The aim here is to find the strain along [100] under uniaxial stress at which HfSiC2 (P-4m2) attains a maximum zone-centre phonon frequency without LO shift of 751.96 cm⁻¹, to within 1.00 cm⁻¹. The maximum zone-centre phonon frequency without LO shift is computed with PBEsol in VASP 6.6.1. It should be kept in mind that the calculations were restricted to -3, -2, -1 and 0 %.

We begin at 0 %, where the calculation yields 745.40 cm⁻¹.

With the extreme setting already giving too low a value, the search can only proceed in one direction. The next run therefore uses -1 %, and the value it gives is 751.82 cm⁻¹.

The value falls within the tolerance, and the search stops here, having used two runs.